The target is a minimum direct gap of 0.250 eV for Hf2Ti2TeSe3S4 (single layer), with a tolerance of 0.007 eV. The strain along a shortest lattice vector under uniaxial stress is varied, and each setting is calculated with r2SCAN in GPAW. Only the values -0.75, 0, +0.75 and +1.5 % can be sampled in the calculations.

At 0 %, the first run gives 0.206 eV.
The value is too low. A second run, at -0.75 %, is needed to see which way to go. It gives 0.168 eV.
A linear estimate from the last two runs puts the target near +0.87 %. The closest setting is +0.75 %. It gives 0.254 eV.
This result lies close enough to the target of 0.250 eV. The search stops after three runs.